Search among crystals of space group P4/mmm for a crystal with the wanted volume per atom

The goal is a volume per atom of 14.679 Å³, with a tolerance of 0.800 Å³. We go through 10 crystals of space group P4/mmm one at a time and calculate the volume per atom with PBE in Quantum ESPRESSO 7.5. For all candidates, the mean atomic mass is available beforehand, as listed below.

| candidate | mean atomic mass (u) |
|---|---|
| TiSnPb2O6 | 68 |
| MnFe2CoNi8 | 58 |
| TaNbCN | 75 |
| NiTc | 78 |
| PbSb | 164 |
| InFePd6 | 101 |
| VGaPb2O6 | 63 |
| SrCaPb6 | 171 |
| Sr2FePtO6 | 52 |
| Na2PbPN | 60 |

For crystals of space group P4/mmm, earlier results indicate that the mean atomic mass and the volume per atom mostly rise together. The search therefore picks candidates by their mean atomic mass.

For the first candidate, TaNbCN, the calculation yields a volume per atom of 10.995 Å³.

This is too low, so the next candidate has a higher mean atomic mass: InFePd6, at 101 u. It gives 15.623 Å³.

To bring the result down toward the target, we choose a lower mean atomic mass: NiTc with 78 u, giving 12.597 Å³.

The search closes without a result after three runs. To reach 14.679 Å³, the crystal needs mean atomic mass between 78 u and 101 u, according to the results so far and the search rule. The untried candidates all fall outside that range. Of the computed crystals, InFePd6 gives the closest value, 15.623 Å³.